Finding the pressure that gives Lu2ScAlO6 (I4/m) the band gap we want

Suppose we want the band gap of Lu2ScAlO6 (I4/m) to be 3.58 eV, give or take 0.01 eV. What pressure is needed? Calculations with PBEsol, using GPAW 26.7.0, will tell us. You cannot pick any setting you like, though. A run can be carried out at 0, 4, 8 and 16 GPa only.

The first run, at 0 GPa, gives 3.61 eV. Our first run sat at one end of the range of settings, and the value it gave was too high. The only way forward is towards the other end, so we try 8 GPa next and obtain 3.55 eV. A linear estimate from the last two runs points to about 4.0 GPa. The nearest setting we can use is 4 GPa, and it gives 3.58 eV. That falls within the tolerance, and the search is complete.